## Search for a target formation energy among crystals of space group I-4m2

The aim is a crystal among 8 crystals of space group I-4m2 whose formation energy is -1.01 eV/atom, within 0.09 eV/atom. The formation energy is obtained with MS0 in VASP 6.6.1 for one candidate after another.

Below is the mean nearest-neighbour distance of each candidate, taken from earlier calculations.

<table>
<tr><th>candidate</th><th>mean nearest-neighbour distance (Å)</th></tr>
<tr><td>ZrTiO4</td><td>1.99</td></tr>
<tr><td>Sc2AgAsSe2</td><td>2.62</td></tr>
<tr><td>In2AgAsSe2</td><td>2.64</td></tr>
<tr><td>TiSnO4</td><td>1.99</td></tr>
<tr><td>TiVO4</td><td>1.92</td></tr>
<tr><td>TiGeO4</td><td>1.89</td></tr>
<tr><td>TiSiO4</td><td>1.80</td></tr>
<tr><td>Al2AgAsSe2</td><td>2.47</td></tr>
</table>

Earlier results for crystals of space group I-4m2 show that those with a larger mean nearest-neighbour distance mostly have a higher formation energy. This trend guided the choice of candidates.

For TiSnO4, the first candidate, the formation energy comes out as -2.52 eV/atom.

Too low, so the search moves to a larger mean nearest-neighbour distance. Sc2AgAsSe2, with 2.62 Å, gives -1.02 eV/atom.

After two runs, Sc2AgAsSe2 gives -1.02 eV/atom, which meets the target of -1.01 eV/atom.